ScAlN2 (Cm): finding the strain along [001] under uniaxial stress that gives the wanted transverse strain

We look for the strain along [001] under uniaxial stress at which the transverse strain of ScAlN2 (Cm) reaches 0.45 %, within 0.09 %, and answer this with PBE calculations in VASP 6.6.1. At present the workflow accepts just the settings -3, -1.5, +1.5 and +3 %.

We begin with a run at +3 %, which gives -0.90 %. The result so far is too low. Since a crystal that is stretched in one direction usually shrinks across it, the search moves to -1.5 %, which gives 0.47 %. The value is close enough to 0.45 %, so no further runs follow. We interpolate between the runs and find that 0.45 % exactly corresponds to about -1.43 %.